The pressure giving a lattice parameter c of 8.9208 Å ± 0.0080 Å for GdCoAgB2 (I-4m2) is sought. Runs are made with PBEsol in VASP. Calculations can be carried out at 0, 4, 8, 12 and 16 GPa and at no other settings.

A first run at 0 GPa gives 9.0829 Å. Because pressure usually shortens the lattice parameters, and the value obtained so far is too high, the search was moved to 8 GPa. This run gave 8.9889 Å. By a straight line through the two latest results, the target lies at about 13.8 GPa. The run at 12 GPa, nearest to it, gives 8.9512 Å. The linear estimate is about 15.2 GPa. Nearest setting: 16 GPa. Result: 8.9175 Å. This falls within the tolerance, so no further settings were tried.